**Finding the strain along [010] under uniaxial stress that gives Cr3AlB4 (Pmmm) the desired mean nearest-neighbour distance**

At which strain along [010] under uniaxial stress does the mean nearest-neighbour distance of Cr3AlB4 (Pmmm) come to 1.9513 Å, within 0.0005 Å? The question was answered with PBEsol calculations carried out in VASP 6.6.1. Runs are available at -1.5, 0, +1.5 and +3 % and at no other settings, which means the setting in question can only be one of these.

The first run, at −1.5 %, gives 1.9431 Å. It is known that stretching a crystal usually moves its atoms apart. With the current value too low, this pointed the search toward 0 %, and the run there gave 1.9482 Å.

From a straight line through the last two runs, the target should be reached at about +0.9 %. The next run is therefore made at +1.5 %, the nearest setting available, and gives 1.9512 Å. This lies within the tolerance, so the search ends here after three runs.